**Screening crystals that contain cadmium by band gap**

Candidates from a set of 9 crystals that contain cadmium are calculated one at a time with PBE0 in Quantum ESPRESSO, until one shows a band gap of 2.239 eV within 0.100 eV. Before these calculations, the crystal structures are relaxed with r2SCAN.

Each candidate's mean atomic mass, known in advance, appears in the table below.

| candidate | structure | mean atomic mass (u) |
|---|---|---|
| KCdCClO3 | P-6m2 | 35 |
| MgCdB4H16 | Cmm2 | 9 |
| CsRbCd2Br6 | Fm-3m | 92 |
| CsCdBr3 | cubic perovskite | 97 |
| CdB2H8 | P4_2nm | 13 |
| RbCdBr3 | P6_3mc | 88 |
| RbCdBr3 | cubic perovskite | 88 |
| KCdCO3F | P-6m2 | 33 |
| RbCdBr3 | P6_3/mmc | 88 |

Among crystals that contain cadmium, a higher mean atomic mass mostly goes with a smaller band gap in earlier results. We use this trend to choose the next candidate.

1. The first candidate, KCdCClO3, gives 3.772 eV.
2. To bring the value down, we select RbCdBr3 (P6_3mc), whose mean atomic mass of 88 u is higher, and obtain 4.490 eV.
3. Contrary to the rule of thumb, RbCdBr3 (P6_3mc) lands further from the target, which shows that mean atomic mass is not all that counts. The search goes on. To bring the value down, we select CsCdBr3, whose mean atomic mass of 97 u is higher, and obtain 2.278 eV.

The result identifies this crystal as the one sought.